**Searching among films with (100) faces for a crystal with a prescribed ionisation energy**

The task is to identify, among 9 films with (100) faces, a crystal whose ionisation energy equals 7.29 eV within 0.20 eV. Calculations are performed with LDA in SIESTA for one candidate at a time. The starting point is the mean nearest-neighbour distance of the candidates, taken from earlier calculations and given in the following table.

| candidate | crystal structure | film | mean nearest-neighbour distance (Å) |
|---|---|---|---|
| TiO2(100) | rutile | 4.6 Å | 1.809 |
| Sc5InN6(100) | C2/m | 6.8 Å | 2.192 |
| Ga2O3(100) | C2/m | 6.0 Å | 1.857 |
| BaZnAsF(100) | P4/nmm | 8.4 Å | 2.486 |
| Al2Ga2In2As3P3(100) | – | 8 Å, P at the surface | 2.413 |
| K5Ba2Sb3(100) | I4/mmm | 11.6 Å | 3.408 |
| HfTiO4(100) | I-4m2 | 5.8 Å | 1.876 |
| Pb2SeS(100) | P4/nmm | 8.6 Å | 2.797 |
| AlGaInAs3(100) | – | 8 Å, As at the surface | 2.472 |

Since earlier results for films with (100) faces show a lower ionisation energy mostly accompanying a larger mean nearest-neighbour distance, this relation serves as a guide in the search.

For TiO2(100), with which the search opens, the result is 8.17 eV. To bring the value down toward the target, a crystal with a larger mean nearest-neighbour distance is chosen next: HfTiO4(100), at 1.876 Å, which gives 6.79 eV. To raise the value toward the target, a crystal with a smaller mean nearest-neighbour distance is chosen next: Ga2O3(100), at 1.857 Å, which gives 7.39 eV. That agrees with the target of 7.29 eV closely enough, so this is the crystal in question, and the search stops.